This entry records a search for the biaxial strain in the (0001) plane at which ZnSiN2 (R-3m) has a volume per atom of 8.472 Å³, to within 0.020 Å³. All runs use PET-OMAD-S in UPET 0.3.1. Calculations could be carried out only at the following settings: -1.6, -0.8, 0, +0.8 and +1.6 %.

The initial run at -1.6 % returned 8.309 Å³. Given that stretching a crystal usually gives it more volume, a value that is too low indicates on which side the next setting should lie. Accordingly, -0.8 % was chosen and gave 8.409 Å³. A linear estimate from the last two results places the target near -0.30 %. The run at 0 %, the closest setting available, gave 8.510 Å³. No available setting gives a result within the tolerance. The two settings on either side of the target of 8.472 Å³ are -0.8 % and 0 %, and the closer of them is 0 %, which gave 8.510 Å³. Linear interpolation between their results indicates a setting of about -0.30 %.